**Search among crystals that contain germanium for a set Fermi velocity**

We search 9 crystals that contain germanium for a Fermi velocity of 3.21 ×10⁵ m/s, allowing 0.05 ×10⁵ m/s. The Fermi velocity of each candidate is computed separately with vdW-DF-C09 in SIESTA. Known values of the volume per atom, from earlier calculations, are as follows:

| candidate | volume per atom (Å³) |
|---|---|
| HfTiGe2 (Cmmm) | 17.2 |
| Ge3C (P3m1) | 17.6 |
| TiNbGe2 (Cmmm) | 16.3 |
| ZrTiGe2 (Cmmm) | 17.4 |
| Fe2GeP (P-6m2) | 12.6 |
| TiVGe2 (Cmmm) | 15.0 |
| GeSe2 (CdI2 type) | 22.2 |
| TiGe (NiAs type) | 17.7 |
| SiGe (NiAs type) | 18.3 |

Candidates are chosen using a trend seen in earlier results for crystals that contain germanium. Those with a larger volume per atom mostly show a higher Fermi velocity.

The first result, for GeSe2, is 4.21 ×10⁵ m/s. To bring the value down, the next candidate has a smaller volume per atom. This is TiGe at 17.7 Å³, giving 3.22 ×10⁵ m/s. With this, the crystal that was looked for is found.